For HfGeO4 (Cmmm), a minimum direct gap of 3.172 eV is wanted, within 0.006 eV. The strain along [001] under uniaxial stress that gives it is found from HSE06@PBE calculations in GPAW. Relaxation of the structures was done beforehand, with PBE. The runs are limited to -2.4, -1.6, -0.8 and 0 %.

The first run is made at -2.4 %. It gives 3.291 eV.

Too high a value was returned by the first run. That run had been made at an extreme setting. For this reason the remaining candidates all lie on one side, and -0.8 % is taken next. The result is 3.209 eV.

From a linear estimate, the target is expected near -0.08 %. So 0 % is used, as the closest setting. The result is 3.168 eV.

This is within the tolerance, and the search ends.